We next determine the pressure that gives MgGeO3 (R-3) a minimum direct gap of 4.511 eV, within 0.030 eV, through a series of PBEsol calculations in ABINIT. Runs are available at 0, 4, 8 and 12 GPa and at no other settings.

A first run at 8 GPa returns 4.361 eV. This is too low, and a single run does not tell us which way to go, so we made a second run at 4 GPa. It gives 4.190 eV. Following a straight line through the two most recent runs, we expect the target around 11.5 GPa. At 12 GPa, the nearest available setting, we obtain 4.523 eV. With 4.523 eV at 12 GPa, the target of 4.511 eV is met. The search took three runs.